Which of 9 crystals of space group Cm has a maximum zone-centre phonon frequency without LO shift of 566.08 cm⁻¹, within 10.00 cm⁻¹? The maximum zone-centre phonon frequency without LO shift is calculated with PET-MAD-S 1.6 in UPET 0.3.1 for one candidate at a time.

For each candidate, the mean nearest-neighbour distance is already available from earlier calculations. Values are listed below.

```
candidate    mean nearest-neighbour distance (Å)
Ga3SbAsP                                    2.43
TaW2Mo2                                     2.74
Hg4TeSe3                                    2.70
Si5GeSn2                                    2.45
In4SbAsP2                                   2.60
CaMg2CdS4                                   2.49
W4MoN5                                      2.17
Si2Ge3C5                                    1.82
Al3GaIn2Sb6                                 2.69
```

The choice relies on earlier results for crystals of space group Cm: where the mean nearest-neighbour distance is larger, the maximum zone-centre phonon frequency without LO shift is mostly lower.

Si2Ge3C5 is calculated first: 878.83 cm⁻¹. Above target. Ga3SbAsP, whose mean nearest-neighbour distance is larger at 2.43 Å, gives 344.66 cm⁻¹. From a straight line through the last two points, the target corresponds to a mean nearest-neighbour distance of about 2.18 Å. W4MoN5, at 2.17 Å, comes nearest among those left and yields 562.47 cm⁻¹. This crystal satisfies the search for 566.08 cm⁻¹. Total: three runs.